For Cs2PbCl6 (Fm-3m), the mean nearest-neighbour distance should reach 2.806 Å, give or take 0.006 Å. The setting varied is the pressure, and each run uses PW91 in VASP. Runs are available only at the following settings: 0, 1.5, 3 and 6 GPa.

At 0 GPa, the starting point, the result is 2.852 Å. So far the result is too high. It is known that pressure usually brings the atoms closer together, which points the search toward 3 GPa. That run gives 2.778 Å. A straight line through the last two runs reaches the target at about 1.9 GPa. The nearest available setting is 1.5 GPa, which gives 2.807 Å. That is within the tolerance of the target, so the search ends after three runs in total.